Finding the biaxial strain in the (001) plane that gives ZnAl2O4 (spinel) a chosen in-plane stress

The task is to find the biaxial strain in the (001) plane at which the in-plane stress of ZnAl2O4 (spinel) reaches -9.173 GPa, within 0.800 GPa. We answer this with PBE calculations in VASP 6.6.1. In this workflow the setting can take the values -3, -1.5, +1.5 and +3 % and nothing in between.

Our first setting is +3 %. The result is 7.261 GPa. So far the result is too high, and more stretching needs more tensile stress. The search therefore moves to +1.5 %, on the side that corrects this, and obtains 3.800 GPa. From a straight line through the last two points, the target should lie near -4.1 %. The nearest setting we can use is -3 %, and it gives -8.636 GPa. That is close enough to -9.173 GPa to fall within the tolerance, and the search stops after three runs.